The aim is to find the pressure at which Mn2FeSnC (P4/mmm) has a volume per atom of 11.527 Å³, to within 0.020 Å³. The runs use PBE in VASP. Calculations can be done at 0, 2, 4 and 8 GPa and at no other setting.

Run one is at 0 GPa and yields 11.705 Å³. We are too high at the moment. Since pressure lowers the volume per atom, 2 GPa is the sensible next step. It comes out at 11.569 Å³. Closer, but not there yet. We continue to 4 GPa and get 11.453 Å³. No available setting hits 11.527 Å³. It lies between the results of the neighbouring settings 2 GPa and 4 GPa, and both miss the tolerance. Closest is 2 GPa at 11.569 Å³. By linear interpolation, the target would be reached at about 2.7 GPa.